# Finding the biaxial strain in the (111) plane that gives ZrPtGe (half-Heusler) the wanted strain normal to the plane

To find the biaxial strain in the (111) plane that brings the strain normal to the plane of ZrPtGe (half-Heusler) to 1.663 %, within a tolerance of 0.200 %, a sequence of PBEsol calculations was run with GPAW 26.7.0. It should be kept in mind that the available settings are limited to -2, -1, +1 and +2 %.

Starting at +1 %, one obtains −0.783 %.

The result so far was too low, and since a crystal that is stretched in a plane usually gets thinner across it, the next run used −2 %, which gave 1.698 %. The result is therefore close enough to the target, and the search concluded after two runs.